The aim here is to find the strain along [0001] under uniaxial stress at which NbMoN2 (P-3m1) has a volume per atom of 9.968 Å³, within 0.010 Å³. The volume per atom was calculated with PBEsol in VASP. Runs could be performed only at -4.5, -3, -1.5 and 0 %.

At 0 %, the first calculation yields 10.183 Å³. At this point the value is too high. It is known that stretching a crystal usually gives it more volume. Following this, we chose −3 %, which gives 10.039 Å³. The linear estimate based on the last two runs is about −4.5 %. At −4.5 %, the nearest setting available, the result is 9.974 Å³. That result lies within the tolerance, so the search stops after three runs.